The aim is to find the pressure at which the band gap of Sr2MnGeO6 (P-3m1) reaches 1.357 eV, within 0.005 eV. Calculations with PBE in VASP 6.6.1 answer this. The atomic positions and cell shapes were taken from a prior PBEsol relaxation. Only the settings 0, 1.5, 3, 4.5 and 6 GPa were available for the runs.

A first calculation at 0 GPa returns 1.430 eV. Since the first setting lies at one end of the range, a result that is too high leaves only one side open. The search moves to 3 GPa. This run gives 1.382 eV.

Fitting a straight line to the last two runs points to about 4.6 GPa. We take 4.5 GPa as the nearest option. The result is 1.358 eV. This is close enough to the target value of 1.357 eV. The search therefore ends.